Matching a target mean nearest-neighbour distance among crystals of space group R3

To find which of 12 crystals of space group R3 came to a mean nearest-neighbour distance of 2.3308 Å, within 0.0200 Å, candidates were calculated singly in VASP with LAK.

Each candidate's mean atomic mass had been known before the search and is given here.

| candidate | mean atomic mass (u) |
|---|---|
| Co8Si3Ge5 | 57.4 |
| Al2GaInO6 | 33.5 |
| Mg2TiGeO6 | 26.5 |
| BaSrScSbO6 | 48.8 |
| Y2GaInO6 | 45.8 |
| BaSrScNbO6 | 45.9 |
| Li2GeTeO6 | 31.0 |
| Ru4SiGe3 | 81.3 |
| Sc2AlBiO6 | 42.2 |
| YSc2AlO6 | 30.2 |
| Ru4SiPb3 | 131.7 |
| Sc2AlGaO6 | 28.3 |

Earlier results for crystals of space group R3 showed that those with a higher mean atomic mass mostly had a larger mean nearest-neighbour distance, and this guided the choice of candidates.

The search began with Ru4SiPb3, which gave 2.5269 Å. The result was too high, so a crystal with a lower mean atomic mass was taken next: Ru4SiGe3, whose mean atomic mass is 81.3 u. It gave 2.4418 Å. A candidate with a lower mean atomic mass was needed because the result was too high. Co8Si3Ge5, with 57.4 u, gave 2.3395 Å. This was the crystal sought, and the search ended after three runs.